# Selecting from crystals that contain indium by band gap

This section describes a search among 9 crystals that contain indium for a band gap of 1.228 eV, within a tolerance of 0.100 eV. Each candidate was calculated in turn with G0W0@PBE as implemented in VASP. All structures were taken from an earlier relaxation with PBEsol. Before the search, the mean atomic mass of each candidate was already available. It is listed below.

```
candidate,structure,mean atomic mass (u)
GaIn2N3,P-3m1,56.9
ScInO3,Cm,41.6
InB3N4,P-43m,25.4
Al2In2SbP3,Amm2,62.3
InI,Cmcm,120.9
YScInN3,Imm2,48.5
InAsO4,I4_1/a,42.3
YAlGaInN4,Cm,44.6
AlInAs2,R3m,72.9
```

Earlier results for crystals that contain indium show that those with a higher mean atomic mass mostly have a smaller band gap. We use this to guide the choice of candidates.

1. Starting with YAlGaInN4, we obtain a band gap of 2.066 eV.
2. This is above the target, so we turned to Al2In2SbP3, whose mean atomic mass of 62.3 u is higher. Its result is 1.222 eV.

That matches the target of 1.228 eV, so this is the crystal sought, found after two runs.